The question here is which pressure brings the lattice parameter a of GeBi2Te2Se2 (I-4m2) to 6.01 Å, within 0.02 Å. I ran PET-OMat-S in UPET 0.3.1 to find it. The available runs cover 0, 2, 4 and 8 GPa and nothing in between.

The run at 8 GPa comes out at 5.80 Å. At this point the value was too low, and it is known that pressure usually shortens the lattice parameters. Following that, I tried 2 GPa, which gave 5.98 Å. Since the last step fell short, I continue to 0 GPa and get 6.06 Å. This search has no successful setting. Between the neighbouring settings 0 GPa and 2 GPa the result passes the target of 6.01 Å, but neither run lands within the tolerance. I record 2 GPa, at 5.98 Å, as the closest. A straight line between the two results crosses the target at about 1.3 GPa.